Finding a crystal of the required maximum atomic spin moment among films with (001) faces

Aim: find among 9 films with (001) faces one whose maximum atomic spin moment is 2.86 μB, within 0.07 μB. Candidates are run one by one with LDA (VWN) in FLEUR MaX-R8.1. Before these calculations, all structures were relaxed with PBE. The table below gives the density of states near the Fermi level of every candidate, taken from earlier calculations.

| candidate | crystal structure | film | DOS within 0.2 eV of the Fermi level (states/eV per atom) |
|---|---|---|---|
| MnFeO2(001) | I4_1/amd | 8.9 Å | 0.682 |
| Fe2CoRh(001) | Cmcm | 8.3 Å | 0.844 |
| Fe3Co2(001) | – | 9 Å, Co at the surface | 1.544 |
| Fe4Co(001) | I4/mmm | 21.4 Å | 0.953 |
| MnFe2CoNi2(001) | P2/m | 6.1 Å | 0.896 |
| Fe(001) | – | 9 Å, Fe at the surface | 0.976 |
| GdScSb2(001) | – | 12 Å, Gd at the surface | 0.206 |
| MnCu5(001) | P2/m | 6.3 Å | 0.496 |
| Fe3Cu2(001) | – | 9 Å, Cu at the surface | 0.956 |

Earlier results for films with (001) faces show that those with a higher density of states near the Fermi level mostly have a smaller maximum atomic spin moment, which guides the choice here. We begin with MnFeO2(001). Its maximum atomic spin moment is calculated as 4.12 μB. Too high. Moving to a higher density of states near the Fermi level, we try Fe(001) (0.976 states/eV per atom), which gives 2.65 μB. The last two results, joined by a straight line, point to a density of states near the Fermi level of about 0.934 states/eV per atom. Running Fe4Co(001) (0.953 states/eV per atom), the nearest remaining, gives 2.87 μB. This crystal meets the target of 2.86 μB, so no further candidates need checking.